The task is to find the biaxial strain in the (0001) plane that brings the volume per atom of Mg2Zn5CdSe8 (R3m) to 24.704 Å³, within 0.040 Å³. Each run is a calculation with CHGNet 0.3.0 in the chgnet package. Runs are possible only at the settings -3, -2, -1 and 0 %.

A first calculation at 0 % yields 25.217 Å³. Physics helps here: stretching a crystal usually gives it more volume. The current value is too high. So we move to -2 %. Its result is 24.678 Å³. That completes the search. The answer is -2 %, with a value of 24.678 Å³, after two runs.